Calculations with PBEsol in VASP are used to answer one question: at which biaxial strain in the (0001) plane does Ba2LaSbO6 (R-3) reach a band gap of 4.16 eV, within 0.01 eV? Runs can only be made at -1.5, -1, -0.5 and 0 %.

At 0 %, the starting point, the value comes out as 4.07 eV. The opening run, at one extreme of the settings, fell short of the target. Because of this, only settings on one side are left. We try −0.5 % next and obtain 4.12 eV.

A straight line through the last two runs reaches the target at about −0.90 %. The nearest available setting is −1 %, which gives 4.16 eV. This is within the tolerance of the target, so the search ends after three runs.